Screening films that contain cadmium for a given electron affinity

The aim is to find which of 9 films that contain cadmium has an electron affinity of 3.68 eV, within 0.08 eV. The electron affinity is calculated with AM05 in SIESTA, one candidate at a time. All structures had first been relaxed using PBEsol, and these calculations start from the relaxed geometries. Earlier calculations give the band gap of each candidate, as listed in the following table.

```
candidate	crystal structure	film	band gap (eV)
CdAs2O6(11-20)	P-31m	9.8 Å	1.4
Cd2Hg2Te3Se(11-20)	P3m1	9.1 Å	1.3
CdSiCS(11-20)	P3m1	8.3 Å	0.6
ZnCdSe2(11-20)	R3m	6.2 Å	2.0
Cd3Te2Se(100)	I-4m2	4.5 Å	2.1
Zn2CdSeS2(100)	Imm2	5.9 Å	2.2
SrCaCd4Sb4(010)	C2/m	4.7 Å	1.5
CdHg2Te3(010)	Imm2	13.8 Å	0.8
CdSnO3(11-20)	R-3	5.5 Å	1.4
```

Among films that contain cadmium, a larger band gap has mostly gone with a smaller electron affinity in earlier results, and the search makes use of this.

1. The first candidate is CdAs2O6(11-20), whose electron affinity comes out as 6.01 eV.
2. This is too high, so the next candidate should have a larger band gap: Zn2CdSeS2(100), with 2.2 eV. It gives 3.53 eV.
3. A straight line fitted to the previous two results reaches the target at a band gap of about 2.2 eV. Of those not yet calculated, Cd3Te2Se(100) (2.1 eV) comes nearest and yields 3.18 eV.
4. The calculation for Cd3Te2Se(100) does not follow the expected trend and takes the result further from the target. This indicates that more than the band gap is involved, and the search carries on. Because the last result is too low, the search moves to a crystal with a smaller band gap, namely ZnCdSe2(11-20) (2.0 eV). The result is 3.72 eV.

Since this result is within the tolerance of the target value, the search among the candidates is complete.